### A search by volume per atom among crystals of two elements

The task: among 13 crystals of two elements, find a crystal with a volume per atom of 10.61 Å³, within 0.90 Å³. VASP 6.6.1 with r2SCAN calculates one candidate after another.

The table below lists the mean atomic mass of each candidate, which is already known:

| candidate | structure | mean atomic mass (u) |
|---|---|---|
| Te2S3 | P-3m1 | 70.28 |
| Al2Tl | cubic Laves | 86.11 |
| Sr2Y | cubic Laves | 88.05 |
| AlNi3 | Cu3Au type | 50.77 |
| ZnSe | I-4m2 | 72.18 |
| CuI | CsCl type | 95.22 |
| PdGe | Pnma | 89.53 |
| As2Te | I4_1/amd | 92.48 |
| MoS2 | R3m | 53.36 |
| SiSe | zinc blende | 53.53 |
| Si3N4 | P-43m | 20.04 |
| GeSn5 | P3m1 | 111.03 |
| ScF3 | ReO3 type | 25.49 |

To choose among the candidates, the search uses what earlier results show for crystals of two elements, namely that a higher mean atomic mass mostly comes with a larger volume per atom.

Starting with ZnSe, we find a volume per atom of 22.76 Å³. Since the value is too high, we choose ScF3, with a lower mean atomic mass of 25.49 u. The calculation gives 16.49 Å³. The result lies above the target. We therefore turn to Si3N4, whose mean atomic mass of 20.04 u is lower, and obtain 9.86 Å³. This crystal is therefore the one the search looks for.